The pressure at which Zn5CdS6 (P3m1) attains a given volume per atom

Which pressure brings the volume per atom of Zn5CdS6 (P3m1) to 20.183 Å³, within 0.020 Å³, was established by successive Stillinger-Weber calculations with LAMMPS. Calculations are available only at 0, 0.5, 1 and 1.5 GPa, so the search is confined to these settings.

The value obtained at 0 GPa, the starting point, is 20.564 Å³. It is known that pressure lowers the volume per atom. As the result so far was too high, the search continued with 0.5 GPa, yielding 20.434 Å³. From the last two runs, a linear estimate puts the target at roughly 1.47 GPa. The closest setting that can be used is 1.5 GPa, where the value is 20.186 Å³. This lies within the tolerance, and the search ended there.